We want the pressure that brings the volume per atom of NbAl3 (I4/mmm) to 15.439 Å³. A deviation of up to 0.030 Å³ is accepted. The runs use PET-OMAD-S, in UPET. We can only run the calculations at 0, 1.5, 3 and 6 GPa.

A first calculation at 0 GPa gives 15.655 Å³. The result so far is too high. Physics gives a guide here: pressure lowers the volume per atom. Following it, we choose 3 GPa and obtain 15.277 Å³.

Fit a straight line to the last two points. It meets the target at about 1.7 GPa. So the next run is at 1.5 GPa, the nearest setting, and gives 15.456 Å³. This is within the tolerance, so the search ends.